Among 10 crystals of three elements, the aim is to find a crystal with an effective hole mass of 1.46 mₑ, within 0.07 mₑ. The calculations use PBEsol in VASP and treat one candidate at a time.

The table below collects the band gap of the candidates, as found in earlier calculations.

```
candidate,structure,band gap (eV)
KAg3Cl4,Pm-3m,0.93
Al5InP6,C222,1.49
Zn3HgTe4,Cm,0.57
Ba2Se3S,P1,0.61
Na3BN2,P2_1/c,1.68
Cd4Te3S,Cm,0.34
NaSrP,P-62m,1.25
Zn2TeSe,I-42d,1.15
Si2CN4,P2_1/m,2.00
La3ScO6,Cm,3.53
```

In earlier results for crystals of three elements, a larger effective hole mass is mostly found together with a larger band gap. This helps in picking the next candidate.

Starting with Cd4Te3S, the calculation gives 0.15 mₑ.

This is below the target, and Al5InP6 is chosen next for its larger band gap of 1.49 eV. It yields 0.36 mₑ.

This is too low, so a crystal with a larger band gap is next: Si2CN4, whose band gap is 2.00 eV. It gives 1.02 mₑ.

With the value too low, a candidate with a larger band gap follows. La3ScO6, whose band gap is 3.53 eV, gives 1.92 mₑ.

For reference, the band gap sought lies in the interval from 2.00 eV to 3.53 eV, as follows from the results so far and the rule used to choose candidates. The untried candidates all lie outside this interval. The search therefore closes without a match, and the closest computed value is 1.02 mₑ, for Si2CN4.